## Which of the crystals with the Heusler structure has the wanted minimum optical phonon frequency

The task is to find, among 11 crystals with the Heusler structure, one whose minimum optical phonon frequency is 208.3 cm⁻¹ to within 5.0 cm⁻¹. Each candidate is calculated separately with SevenNet-l3i5 in SevenNet.

The mean nearest-neighbour distance of the candidates, from earlier calculations, is as follows.

\begin{tabular}{lr}
\hline
candidate & mean nearest-neighbour distance (Å) \\
\hline
Ni2PtSn & 2.64 \\
AlFeCo2 & 2.47 \\
VMn2Al & 2.52 \\
Cu2AuSn & 2.76 \\
LiGa2Ni & 2.56 \\
NbMn2Al & 2.60 \\
MgScCu2 & 2.75 \\
LiAg2As & 2.82 \\
TaMn2Al & 2.59 \\
VAlFe2 & 2.47 \\
Ni2ReSn & 2.64 \\
\hline
\end{tabular}

For crystals with the Heusler structure, earlier results show that mean nearest-neighbour distance and minimum optical phonon frequency mostly move in opposite directions: a larger mean nearest-neighbour distance usually means a lower minimum optical phonon frequency. The choice follows from this.

The first candidate is LiAg2As, with a minimum optical phonon frequency of 38.4 cm⁻¹. Too low. A smaller mean nearest-neighbour distance should help, so the next candidate is VAlFe2, with a mean nearest-neighbour distance of 2.47 Å. It gives 206.2 cm⁻¹. This crystal meets the target of 208.3 cm⁻¹ within the tolerance, so it is the one we wanted.